Which pressure brings TiC (rock salt) to the desired density

At which pressure does the density of TiC (rock salt) reach 4.85 g/cm³, within 0.01 g/cm³? To answer this I ran calculations with PBE in the unnamed plane-wave code. The calculations can only be carried out at -2, -1, 0, 0.9, 2.1, 4.5, 9, 15, 22.5 and 30 GPa, so the answer is limited to these settings.

At 0 GPa, the first calculation gave 4.89 g/cm³. It is known that pressure raises the density. As the value was too high, the next run used -2 GPa, and the result was 4.85 g/cm³. As this is within the tolerance, no further runs were needed. The search took two runs in total.